This section determines, by PBE calculations in the unnamed plane-wave code, the shear strain ε_xz that brings the band gap of ZnSiP2 (chalcopyrite) to 1.33 eV within 0.01 eV. Runs can be performed at 0, +0.4, +0.8, +1.2, +1.6 and +2 %, and at no other setting.

The search begins at 0 %, where the value obtained is 1.36 eV.

With +0.8 %, the next run gives 1.33 eV. This setting was chosen because the first run, made at the outermost available setting, gave a value above the target, which leaves settings on one side only.

The tolerance is met, and no further runs are needed. The search took two runs.